# Exercise: adjusting the biaxial strain in the (001) plane to set the density of LaYO3 (Cm)

At what biaxial strain in the (001) plane does the density of LaYO3 (Cm) reach 6.18 g/cm³, to within 0.01 g/cm³? We answer this with calculations using LDA in VASP 6.6.1. Calculations are possible at -1, 0, +1 and +2 %, but not at any setting in between.

The first calculation is made at 0 % and gives 6.25 g/cm³. At this stage the value is too high. We know that stretching a crystal usually lowers its density, so we move to +1 % and obtain 6.18 g/cm³. The target of 6.18 g/cm³ is met within the tolerance, and the search ends here.